The question is which biaxial strain in the (0001) plane gives Zn2CdHgS4 (P3m1) a minimum direct gap of 1.120 eV, within 0.006 eV. Runs at several settings with r2SCAN in GPAW answer it. For reference, the available settings are -2, -1, 0, +1 and +2 %, and no others.

We begin at 0 %, which gives 1.155 eV.

Since the result is too high and the direction is not yet known, the next run is at +1 %. It yields 1.176 eV.

A straight line through the last two runs reaches the target at about -1.7 %. The nearest available setting is -2 %, which gives 1.073 eV.

From the last two runs, a linear estimate gives roughly -0.6 %. The next run is at -1 %, the nearest available setting, with a result of 1.120 eV.

That is close enough to the target of 1.120 eV, and the search stops here.